The question is at which biaxial strain in the (001) plane the in-plane stress of Ca2RuO4 (Cmce) reaches -4.94 GPa, within 0.50 GPa. Calculations with r2SCAN in VASP 6.6.1 answer it. The permitted settings are -2, -1, +1 and +2 %. Runs at other settings are not possible.

Starting at +1 % gives a value of 2.20 GPa.

It is known that more stretching needs more tensile stress. The value reached so far is too high. The next run therefore uses -2 %. Its result is -4.86 GPa. This is close enough to the target. No further runs are needed.